To find a crystal with a band gap of 4.665 eV, within 0.100 eV, among 10 crystals that contain nitrogen, we calculate the band gap of the candidates one by one, with G0W0@PBEsol in VASP 6.6.1. For the structures themselves we relied on a previous relaxation with PBE.

For every candidate we already have the mean atomic mass, and the table gives it.

| candidate | structure | mean atomic mass (u) |
|---|---|---|
| HfSi2PbN4O2 | P1 | 52.99 |
| AlB3N4 | P-43m | 14.43 |
| InBN2 | P-4m2 | 38.41 |
| Al3BN4 | P-43m | 18.47 |
| SiGeN2O | P2_1 | 28.95 |
| YAlGa4N6 | Cm | 39.90 |
| GaAl3N4 | P3m1 | 25.84 |
| NbNO | I4_1md | 40.97 |
| Ga3AlN4 | P-43m | 36.52 |
| K2Li2HfTiN4 | I-42m | 37.45 |

We are guided by earlier results for crystals that contain nitrogen, in which those with a higher mean atomic mass mostly show a smaller band gap.

1. Our first choice is HfSi2PbN4O2. The result is 2.471 eV.
2. Since the value is too low, we pick a candidate with a lower mean atomic mass. That is Ga3AlN4, at 36.52 u, which yields 3.374 eV.
3. That is too low, so we turn to a crystal with a lower mean atomic mass: GaAl3N4, whose mean atomic mass is 25.84 u. It gives 4.631 eV.

This is the crystal we were looking for, and the search ends here.